Task: pick out, from 10 crystals that contain indium, one with a minimum optical phonon frequency of 85.42 cm⁻¹ (within 2.00 cm⁻¹). The minimum optical phonon frequency comes from PET-OMat-S runs in UPET, one crystal per run.

We start from known values. Earlier calculations give the bulk modulus listed here for each candidate.

| candidate | structure | bulk modulus (GPa) |
|---|---|---|
| ScTaInC | P-6m2 | 116.42 |
| Y2ScInN4 | R3m | 161.90 |
| AlIn3Pt2 | Cmmm | 91.19 |
| MgTiIn2N4 | P-6m2 | 137.22 |
| Ti3Mn3InP | Amm2 | 132.35 |
| GaInP2 | P3m1 | 65.53 |
| AlGa2In2As5 | I-4m2 | 55.64 |
| Al2GaIn2P5 | Cm | 70.84 |
| Al2GaIn2P5 | Imm2 | 71.14 |
| AlInB2N4 | P-4m2 | 224.34 |

We use a rule from earlier results for crystals that contain indium. A higher bulk modulus usually comes with a higher minimum optical phonon frequency. This guides the choice. We begin with AlIn3Pt2. It gives 49.96 cm⁻¹. Too low. The next candidate should have a higher bulk modulus. We take Y2ScInN4 (161.90 GPa), which gives 85.68 cm⁻¹. That is the crystal we wanted. It took two runs.